At which pressure does the lattice parameter c of Si3N4 (P6_3/m) come to 2.9034 Å, within 0.0010 Å? Calculations with WC in SIESTA 5.4.2 answer this. Runs are possible at 0, 2, 4 and 8 GPa only.

The initial setting is 0 GPa, and the result is 2.9177 Å. So far the result is too high, and pressure usually shortens the lattice parameters. The next run therefore uses 4 GPa and yields 2.9027 Å. This lies within the tolerance, so the search stops here.